Among 9 films that contain zinc, we seek one with an ionisation energy of 6.33 eV within 0.05 eV. The ionisation energy is calculated for one candidate at a time with r2SCAN in GPAW.

Earlier calculations provide the band gap for every candidate, as summarised in the following table.

| candidate | crystal structure | film | band gap (eV) |
|---|---|---|---|
| ZnF2(110) | rutile | 13.6 Å | 3.740 |
| CaZn2P2(10-11) | P-3m1 | 12.3 Å | 1.256 |
| ZnSnAsP(010) | Cc | 4.1 Å | 1.211 |
| ZnS(110) | zinc blende | 11.4 Å | 2.925 |
| ZnHgS2(11-20) | R3m | 4.0 Å | 2.219 |
| ZnPbS2(11-20) | R3m | 5.8 Å | 2.039 |
| ZnSn2O3(100) | C2/m | 8.9 Å | 2.201 |
| Zn3TeSeS(100) | Imm2 | 6.1 Å | 1.971 |
| ZnCd2SeS2(100) | I-4m2 | 6.1 Å | 1.918 |

Among films that contain zinc, previous calculations indicate that a larger band gap generally accompanies a higher ionisation energy, and the selection is made accordingly.

1. The first candidate is CaZn2P2(10-11), with a calculated ionisation energy of 5.02 eV.
2. The result being too low, the search proceeds to ZnHgS2(11-20), whose band gap of 2.219 eV is larger. It returns 6.12 eV.
3. This result is too low, so a crystal with a larger band gap is chosen next: ZnS(110), with a band gap of 2.925 eV. It gives 6.33 eV.

This crystal is therefore the one sought, and the search ends after three runs.